**Adjusting strain along a shortest lattice vector under uniaxial stress to reach a target band gap in Ti2SeS3 (single layer)**

Target for this search: a band gap of 0.483 eV for Ti2SeS3 (single layer), within 0.020 eV, set by choosing the strain along a shortest lattice vector under uniaxial stress. The runs are done with r2SCAN in VASP. As input, the calculations used structures previously relaxed with LDA. We can run the calculations at -2, -1, 0, +1 and +2 %, and at no other settings.

The first run, at 0 %, gives 0.585 eV.

The result lies above the target. To find out which way to move, a second run is made at −1 %, giving 0.485 eV. That is close enough to 0.483 eV, and the search stops after two runs.